The question addressed is which pressure brings the effective hole mass of PH2SeC8F3 (P-1) to 1.552 mₑ, within 0.050 mₑ. Answers are obtained from HSE12 calculations carried out in the unnamed code. The geometries were taken from an earlier relaxation with HSE06+D3. Within this study, a crystal can be evaluated at 0, 1.5, 3 and 6 GPa only.

The initial setting is 0 GPa. This gives 2.327 mₑ.

The initial calculation was made at an extreme setting and produced a value above the target. This leaves only settings on one side, and the search proceeds to 3 GPa, for which the result is 1.534 mₑ.

This is within the tolerance around the target, and no further runs are needed. The search required two runs in total.

Interpolated between the runs, the setting that gives exactly 1.552 mₑ lies near 2.93 GPa.